The search concerns 12 films that contain chromium, of which one with a maximum atomic spin moment of 1.79 μB (within 0.06 μB) is wanted. Each maximum atomic spin moment is calculated separately with PBE in GPAW. Values of the mean nearest-neighbour distance, obtained in earlier calculations, are given for each candidate in the following table.

| candidate | crystal structure | film | mean nearest-neighbour distance (Å) |
|---|---|---|---|
| CrCuAsBr(11-20) | R3m | 5.6 Å | 2.35 |
| CrAs(010) | Pnma | 3.6 Å | 2.45 |
| CrAu4(110) | I4/m | 13.9 Å | 2.84 |
| CrAgSe2(11-20) | R3m | 7.5 Å | 2.48 |
| TiCrS2(10-10) | P-3m1 | 5.9 Å | 2.40 |
| CrGeTe2(001) | Pnnm | 4.1 Å | 2.75 |
| LiCrSeS(11-20) | R3m | 3.6 Å | 2.35 |
| CrAuO2(11-20) | R-3m | 7.6 Å | 1.99 |
| V3Cr2B10(11-20) | – | 8 Å, Cr at the surface | 1.90 |
| Cr3Fe2B5(001) | – | 7 Å, Fe at the surface | 1.94 |
| MnCrTe2(11-20) | R3m | 6.6 Å | 2.66 |
| CrCuS2(11-20) | R3m | 5.3 Å | 2.26 |

Among films that contain chromium, a larger maximum atomic spin moment is mostly seen where the mean nearest-neighbour distance is larger, according to earlier results. This guides the selection. A maximum atomic spin moment of 2.88 μB is obtained for the first candidate, CrCuS2(11-20). Too high a value is obtained, so the search moves to a smaller mean nearest-neighbour distance. For V3Cr2B10(11-20), with 1.90 Å, the result is 1.24 μB. A mean nearest-neighbour distance of about 2.02 Å is estimated for the target by a straight line through the last two points. CrAuO2(11-20), with 1.99 Å, comes nearest and yields 2.72 μB. With a straight line through the last two results, the target is placed at a mean nearest-neighbour distance of about 1.93 Å. Of the candidates left, Cr3Fe2B5(001) is nearest, at 1.94 Å, and the result is 1.82 μB. The target value of 1.79 μB is reached with this crystal, after four runs in total.